### Which of the point defects in crystals that contain nitrogen has the wanted defect formation energy

Which of 12 point defects in crystals that contain nitrogen has a defect formation energy of -3.3 eV, to within 0.3 eV? The defect formation energy is calculated with SevenNet-0+D3(BJ) in SevenNet, one candidate at a time.

The table lists the outward shift of the neighbours for each candidate, taken from earlier calculations.

```
candidate,crystal structure,defect,mean outward shift of neighbours (Å)
Ge3N4,P6_3/m,"N vacancy (site 1 of 2), cell of 27 atoms",-0.172
Si2GeN4,P2_1/m,"Ge vacancy, cell of 27 atoms",0.029
Al2GaBN4,Aem2,"B-on-Al antisite (site 1 of 2), cell of 32 atoms",-0.192
Si2GeSn3N8,C2,"Si-on-Sn antisite (site 2 of 2), cell of 28 atoms",-0.273
Nb2VN3,Pmn2_1,"Nb vacancy (site 1 of 2), cell of 23 atoms",0.065
Sr6AlGaN6,P-6,"N vacancy (next to 1 Ga), cell of 27 atoms",-0.070
MgGeN2,P3m1,"N vacancy (next to 3 Ge and 1 Mg), +2% biaxial strain in the (0001) plane, cell of 35 atoms",-0.008
AlGa2N3,I-4m2,"Ga-on-Al antisite, cell of 30 atoms",0.056
Sc2InN3,I4/mmm,"Sc vacancy, cell of 29 atoms",0.160
YSc2In3N6,P3m1,"Sc vacancy (site 1 of 2), cell of 35 atoms",0.175
ScAl5N6,R3,"N vacancy (site 2 of 4), cell of 23 atoms",-0.014
Si2Ge3SnN8,Pm,"Ge vacancy (site 2 of 3), cell of 27 atoms",0.008
```

In earlier results for point defects in crystals that contain nitrogen, the defect formation energy was mostly higher where the outward shift of the neighbours was larger. This rule, limited to point defects in crystals that contain nitrogen, informs the selection. The search starts with the B-on-Al antisite in Al2GaBN4, whose defect formation energy comes out at 2.3 eV. Since the value is too high, the Si-on-Sn antisite in Si2GeSn3N8 is chosen for its smaller outward shift of the neighbours of -0.273 Å. Its result is -3.1 eV. This crystal is the one sought. The search is complete after two runs.